We search for the share of B replaced by Ga that brings the lattice parameter a of Ru2B3 (P6_3/mmc) to 2.9180 Å, with a tolerance of 0.0030 Å. Each run uses PBEsol in the unnamed plane-wave code. The calculations can be set up for the following settings and no others: 0, 2.38, 4.17 and 16.67 %.

A first run at 2.38 % returns 2.9086 Å.

This is too low, and one run does not show which way to go. A second run at 0 % gives 2.8933 Å.

The linear estimate from the last two runs is about 3.8 %. We use the closest setting, 4.17 %, and get 2.9184 Å.

This falls within the tolerance. The search is complete after three runs.